Which of the crystals that contain yttrium has the desired volume per atom?

Here, 9 crystals that contain yttrium are candidates for a volume per atom of 29.7 Å³, with a tolerance of 0.9 Å³. Their volumes per atom are calculated singly with PBE, run in VASP 6.6.1, until one fits.

As a guide, the following table gives the mean atomic mass of each crystal, already known.

| candidate | structure | mean atomic mass (u) |
|---|---|---|
| Y4Be | Im-3m | 72.9 |
| YHfF3 | cubic perovskite | 64.9 |
| YS | rock salt | 60.5 |
| RbYSc | P4/nmm | 73.1 |
| YPtC2N2 | Immm | 56.0 |
| Y2Ga | Pn-3m | 82.5 |
| YAl3N4 | I-42m | 28.2 |
| LiY3 | P6/mmm | 68.4 |
| LuYAs2 | P4/mmm | 103.4 |

Among crystals that contain yttrium, previous calculations indicate that a higher mean atomic mass usually goes with a larger volume per atom. This trend informs which candidate to examine next. The first candidate is YS, whose volume per atom comes out as 21.1 Å³. Since the value is too low, the next candidate should have a higher mean atomic mass. RbYSc, with 73.1 u, gives 46.0 Å³. A linear estimate from the last two results gives a mean atomic mass of about 64.9 u. YHfF3 is nearest among those left. Its mean atomic mass is 64.9 u, and it gives 17.1 Å³. Linear estimation gives a mean atomic mass of about 68.5 u for the target. Among the candidates left, LiY3 lies nearest at 68.4 u, and its result is 30.3 Å³. The result identifies this crystal as the one sought, which concludes the search.